Which of the 10 films that contain tungsten has a density of states near the Fermi level of 0.453 states/eV per atom, give or take 0.020 states/eV per atom? I checked one candidate at a time with PBEsol calculations in VASP. The table below collects the mean nearest-neighbour distance of the candidates from earlier calculations.

```
candidate,crystal structure,film,mean nearest-neighbour distance (Å)
W2Mo3(010),Fmmm,4.4 Å,2.554
FeCo2WP2(100),Pmn2_1,5.4 Å,2.219
TiAl5AgW2(010),Fmm2,6.7 Å,2.644
HfWC(11-20),P3m1,4.6 Å,2.086
TaWN2(11-20),P3m1,7.6 Å,1.979
WP(110),I4_1md,5.7 Å,2.376
TaW(100),C2/m,11.2 Å,2.689
WB2(10-10),P6_3/mmc,7.6 Å,1.890
W4Mo(100),C2/m,6.4 Å,2.607
W2SeO3(100),–,"10 Å, Se at the surface",2.039
```

Earlier results for films that contain tungsten show that those with a larger mean nearest-neighbour distance mostly have a higher density of states near the Fermi level as well, so I used that to guide the choice. I started with W2Mo3(010), which gave 1.082 states/eV per atom. To bring the value down, I chose TaWN2(11-20), with a smaller mean nearest-neighbour distance of 1.979 Å, and it gave 0.447 states/eV per atom. Since this is within the tolerance, this crystal is the answer, found after two runs.